Candidate selection for a required ionisation energy among films with (11-20) faces

This memo sets out a search among 10 films with (11-20) faces for an ionisation energy of 9.779 eV within 0.100 eV, calculating one candidate at a time with PBEsol in the unnamed code. For each candidate, the mean nearest-neighbour distance from previous calculations is tabulated below.

| candidate | crystal structure | film | mean nearest-neighbour distance (Å) |
|---|---|---|---|
| Ga2InB2Sb5(11-20) | R3m | 8.2 Å | 2.42 |
| GeSnTeSe(11-20) | R3m | 6.3 Å | 2.64 |
| CsVBr3(11-20) | P6_3/mmc | 7.5 Å | 2.77 |
| GeSnPb3C3(11-20) | P3m1 | 3.9 Å | 2.20 |
| K4ZnP2(11-20) | R-3m | 8.4 Å | 2.74 |
| GaInF6(11-20) | R-3 | 10.3 Å | 1.89 |
| Mg2Zn2SeS3(11-20) | P3m1 | 5.9 Å | 2.33 |
| GaHgSbTe(11-20) | R3m | 6.6 Å | 2.66 |
| ZnSnSbAs(11-20) | R3m | 4.3 Å | 2.52 |
| MgZn2P2(11-20) | – | 8 Å, Zn at the surface | 2.42 |

The selection draws on earlier results for films with (11-20) faces, in which a larger mean nearest-neighbour distance has mostly been accompanied by a lower ionisation energy.

The first candidate is Mg2Zn2SeS3(11-20), with an ionisation energy of 5.929 eV.

Next comes GaInF6(11-20), chosen for its smaller mean nearest-neighbour distance of 1.89 Å because the last result was too low, and it yields 9.755 eV.

That matches the target of 9.779 eV, so this is the crystal being looked for.